This search looked for a maximum zone-centre phonon frequency without LO shift of 416.1 cm⁻¹, within 20.0 cm⁻¹, among 10 crystals of space group P-4m2. The maximum zone-centre phonon frequency without LO shift was computed candidate by candidate with RPBE in SIESTA.

Values of volume per atom for all candidates were available from earlier calculations and are tabulated below.

| candidate | volume per atom (Å³) |
|---|---|
| Al2PN | 15.35 |
| HfSiC2 | 13.55 |
| AlSbP2 | 26.20 |
| TaSiC2 | 12.75 |
| Al2SbAs | 27.46 |
| MoSiC2 | 12.13 |
| ZrGe2Sn | 31.41 |
| Hg4TeS3 | 29.23 |
| NbGe2Sn | 29.50 |
| Al2AsP | 22.77 |

The choice of candidates followed a trend seen in earlier results for crystals of space group P-4m2: where the volume per atom was larger, the maximum zone-centre phonon frequency without LO shift was mostly lower.

The search began with Al2SbAs, which gave 349.9 cm⁻¹.

Too low. A smaller volume per atom was sought, and AlSbP2, at 26.20 Å³, gave 372.9 cm⁻¹.

Linear estimate of the volume per atom at the target: about 23.83 Å³. Nearest remaining candidate: Al2AsP (22.77 Å³). Result: 403.1 cm⁻¹.

With this result inside the tolerance, the crystal was identified and no further candidates were examined. The search used three runs.